### Which biaxial strain in the (0001) plane yields the wanted volume per atom in HfSe2 (CdI2 type)

Which biaxial strain in the (0001) plane gives HfSe2 (CdI2 type) a volume per atom of 22.988 Å³? A deviation of up to 0.030 Å³ is accepted. The volume per atom is calculated with LDA in GPAW. Calculations can be done for -1.5, -1, -0.5 and 0 % and for no other setting.

At 0 %, the result is 23.163 Å³. Current value: too high. Because stretching a crystal usually gives it more volume, we move to -1 %. Result: 22.793 Å³. A straight line through the last two runs reaches the target near -0.47 %. The nearest available setting is -0.5 %, which gives 22.974 Å³. This is within the tolerance. The search ends.